Target: a maximum zone-centre phonon frequency without LO shift of 180 cm⁻¹ for ZnCdTe2 (P3m1), within 2 cm⁻¹. Setting: pressure. Method: PBEsol in VASP. Calculations are available only at 0, 1.5, 3 and 6 GPa.

The first run, at 1.5 GPa, gives 184 cm⁻¹. This is too high. One run does not show which way to go. A second run at 6 GPa gives 207 cm⁻¹. The last step went the wrong way. The next run, at 0 GPa, lies on the other side. It gives 175 cm⁻¹. Results for 0 GPa and 1.5 GPa enclose the target of 180 cm⁻¹. These settings are neighbours, and both miss the tolerance. The best result is 184 cm⁻¹, for 1.5 GPa. Interpolating linearly gives an estimate of about 0.8 GPa.